Memo: biaxial strain in the (0001) plane needed to reach a target volume per atom for GaInSbAs (P3m1)

This memo reports a search for the biaxial strain in the (0001) plane at which GaInSbAs (P3m1) has a volume per atom of 30.34 Å³, to within 0.05 Å³. All runs use PBE in SIESTA. Only the following settings can be checked: -1, -0.5, 0, +0.5 and +1 %.

Starting at -1 % yields 30.09 Å³. So far the value is too low, and stretching a crystal usually gives it more volume. On that basis 0 % is next. Outcome: 30.56 Å³. On a linear estimate the target lies at about -0.47 %. Running at the nearest available setting, -0.5 %, yields 30.32 Å³. The result meets the target (30.34 Å³) within tolerance. Search complete.